## Matching a required density within a set of crystals of space group Cmmm

The task: among 9 crystals of space group Cmmm, find one with a density of 5.545 g/cm³, give or take 0.200 g/cm³. Each candidate is calculated separately with r2SCAN, using GPAW.

Each candidate's mean atomic mass is known in advance and listed here.

<table>
<tr><th>candidate</th><th>mean atomic mass (u)</th></tr>
<tr><td>CaZn2Cu3</td><td>60</td></tr>
<tr><td>ZrHfCo4Ge4</td><td>80</td></tr>
<tr><td>Sn8Pb2Te8SeS</td><td>125</td></tr>
<tr><td>ScInN2</td><td>47</td></tr>
<tr><td>CaCu2Pt3</td><td>125</td></tr>
<tr><td>ScTaN2O</td><td>54</td></tr>
<tr><td>Al4CuRu</td><td>45</td></tr>
<tr><td>TaGe</td><td>127</td></tr>
<tr><td>Nb3WO8</td><td>49</td></tr>
</table>

This trend holds for crystals of space group Cmmm in earlier results: a higher mean atomic mass mostly comes with a higher density. It helps us decide which candidate to try. Starting with Sn8Pb2Te8SeS, we get 6.597 g/cm³. That's above the target. Next is CaZn2Cu3, whose mean atomic mass is lower at 60 u, and it gives 6.363 g/cm³. Since the result exceeds the target, the next candidate has a lower mean atomic mass. This is Nb3WO8 (49 u), which gives 7.068 g/cm³. So Nb3WO8 did not behave as the rule of thumb predicts. The mean atomic mass does not tell the whole story, but we continue the search. Since the result exceeds the target, the next candidate has a lower mean atomic mass. This is Al4CuRu (45 u), which gives 5.409 g/cm³. This crystal fits the target, and the search is done.